Calculations (mBJ, VASP) are used to find at which biaxial strain in the (001) plane the minimum direct gap of BPO4 (I-4) equals 10.37 eV, to within 0.01 eV. Geometries: relaxed earlier with PBEsol. Runs are possible only at the following settings: -1.6, -0.8, 0, +0.8 and +1.6 %.

Starting at 0 %, a value of 10.32 eV is found. Too low, but one run does not show which way to go. At +1.6 %, 10.25 eV is obtained. The last two runs, joined by a straight line, put the target near -1.14 %. At -0.8 %, the nearest available setting, 10.34 eV is obtained. By a straight line through the two latest results, the target lies at about -1.60 %. The run at -1.6 %, nearest to it, gives 10.37 eV. This falls within the tolerance, so no further settings were tried.